Strain along [1-100] under uniaxial stress that gives SiO2 (P3_221) the wanted band gap

For SiO2 (P3_221), the band gap depends on the strain along [1-100] under uniaxial stress. This search finds the strain along [1-100] under uniaxial stress that gives a band gap of 5.70 eV, within 0.01 eV. The calculations are done with AM05 in VASP. Runs are possible only at the following settings: 0, +1, +2 and +3 %.

The starting setting is 0 %. The calculated value there is 5.82 eV. The first run used the setting at one end of the range, and its value is too high. Only settings on one side of it remain. The next run uses +1 %. It gives 5.78 eV.

A linear estimate from the last two runs puts the target near +3.0 %. The closest setting that can be used is +3 %. It gives 5.70 eV. This value lies within the tolerance. The search is complete after three runs.

The runs described above are listed below in chronological order.

| strain (%) | band gap (eV) |
|---|---|
| 0 | 5.82 |
| 1 | 5.78 |
| 3 | 5.70 |